Which of 12 crystals that contain arsenic has a minimum optical phonon frequency of 99.6 cm⁻¹, within 3.0 cm⁻¹? To find out, we calculate the minimum optical phonon frequency with LDA in CP2K for one candidate after another.

For each candidate, the volume per atom from earlier calculations is as follows.

```
candidate          volume per atom (Å³)
CdSiAs2 (P3m1)                     23.9
Hg2AsI (R3m)                       32.3
GaInBiAs (Pmm2)                    29.0
GaTlAsP (Pmm2)                     24.3
MoAsBr (R3m)                       19.2
SbAsTe2Se (R3m)                    27.4
Al2InAs2N (I-4m2)                  18.6
Ga4Sb2AsP (I-4)                    24.1
Cd2AsI (P3m1)                      32.0
Al3Sb2As (Imm2)                    26.2
GaInAs2 (P-4m2)                    24.9
Al4AsP3 (Pmm2)                     20.6
```

For crystals that contain arsenic, earlier results suggest that a larger volume per atom usually comes with a lower minimum optical phonon frequency, and the search follows this.

The search begins with GaInAs2, and the result is 55.9 cm⁻¹. The value lies below the target. The next candidate, MoAsBr, has a smaller volume per atom of 19.2 Å³ and yields 148.8 cm⁻¹. A linear estimate from the last two results points to a volume per atom of about 22.2 Å³. The closest candidate left is Al4AsP3, at 20.6 Å³. It gives 99.8 cm⁻¹. This crystal meets the target of 99.6 cm⁻¹, and the search stops after three runs.